We seek the pressure at which the phonon-limited resistivity at 300 K of ScB2 (P6/mmm) equals 8.34 μΩ cm to within 0.04 μΩ cm. The calculations use r2SCAN as implemented in the unnamed plane-wave code. Runs are limited to 0, 1.5, 3 and 6 GPa, and no intermediate settings are available.

A first calculation is made at 1.5 GPa and gives 8.53 μΩ cm. The value exceeds the target. Since one run alone does not indicate the direction, we try 0 GPa next and obtain 8.76 μΩ cm. The last two results define a straight line that meets the target at about 2.7 GPa. At 3 GPa, the nearest setting available, the value is 8.32 μΩ cm. The deviation from the target is now within the tolerance. In all, three runs were made.